A wanted shear modulus among crystals that contain phosphorus: search notes

Target: a shear modulus of 29.72 GPa (tolerance 2.00 GPa) among 11 crystals that contain phosphorus. I run SevenNet-l3i5 in SevenNet 0.13.0 on one candidate after another. Table of formation energy for the candidates, taken from earlier calculations:

```
candidate	formation energy (eV/atom)
Na4Zn4Sb2AsP (I4mm)	-0.3560
CdAu3P6 (C2)	-0.1241
Al2AsP (R-3m)	-0.2832
In5SbAs3P (R3m)	-0.1906
Al3SbAsP (Cm)	-0.3992
Mn3FeCo4P4 (Pm)	-0.6394
SrHfP2 (R-3m)	-1.1584
Al2Ga3InP6 (Pm)	-0.4603
In3SbAsP (Pmm2)	-0.1937
Ta6P5C (P2/m)	-0.6749
TaWMo2As2P2 (Pmm2)	-0.4935
```

Among crystals that contain phosphorus, a higher formation energy has mostly gone with a lower shear modulus in earlier results, so I let the formation energy guide my choice. First candidate: In5SbAs3P. Its shear modulus comes out as 20.38 GPa. Since the value is too low, I pick Na4Zn4Sb2AsP, whose formation energy is lower at -0.3560 eV/atom. Result: 11.15 GPa. For Na4Zn4Sb2AsP the value went the wrong way despite its formation energy, so the rule of thumb does not hold every time. The search continues. Since the value is too low, I pick Mn3FeCo4P4, whose formation energy is lower at -0.6394 eV/atom. Result: 64.13 GPa. Linear estimate: a formation energy of about -0.4553 eV/atom. Among the remaining crystals Al2Ga3InP6 comes closest at -0.4603 eV/atom. It gives 38.79 GPa. The linear estimate from the last two results is a formation energy of roughly -0.3962 eV/atom. The closest remaining candidate is Al3SbAsP, at -0.3992 eV/atom. Result: 28.96 GPa. This is the crystal sought. Search finished after five runs.